Screening crystals that contain tin by density

Among 15 crystals that contain tin, we look for one with a density of 3.53 g/cm³, to within 0.20 g/cm³. Candidates are calculated one after another with PBE in VASP 6.6.1. The following table lists the mean atomic mass of the candidates, which is known beforehand.

```
candidate	structure	mean atomic mass (u)
ZrSiSnO6	P2	37.11
SnPb	P4/nmm	162.95
SrSnS3	R3m	60.50
MgRuSn4	I4/mcm	100.04
La2CuSnO6	R-3	55.61
ZnSn3O4	P4/mmm	60.69
Au2PtSnO4	P-3m1	96.47
Pd4SiSn3	R3	101.24
TiSn2O6	C222	42.36
CsRbSn2I6	P4/mmm	121.72
Mg6InSn	P4/mmm	47.42
SnSiO3	cubic perovskite	38.96
HfZn4SnO8	P2/m	49.05
Si3Sn	R-3m	50.74
MgSn4O5	R3m	57.91
```

For crystals that contain tin, earlier results indicate that the density is mostly higher where the mean atomic mass is higher. The choice of candidates follows this trend.

We start with SrSnS3. The result is 4.06 g/cm³.

The value is above the target. The next candidate, Si3Sn, has a lower mean atomic mass of 50.74 u and yields 3.51 g/cm³.

This is the crystal that was looked for. The search took two runs.